## Finding the biaxial strain in the (11-20) plane that brings Li8HfO6 (R-3) to a chosen minimum direct gap

We look for the biaxial strain in the (11-20) plane that brings the minimum direct gap of Li8HfO6 (R-3) to 5.59 eV, within 0.02 eV, using PW91 calculations in GPAW. We take the structures as relaxed with PBEsol and do not relax them again. Each candidate setting must come from this list: -2.4, -1.2, 0, +1.2 and +2.4 %.

We start at 0 % and obtain 5.71 eV. Too high. To find the direction, we add a run at −2.4 % and obtain 5.74 eV. Wrong direction. We switch to the other side with +1.2 % and obtain 5.59 eV. This result lies close enough to the target of 5.59 eV, and the search ends after three runs.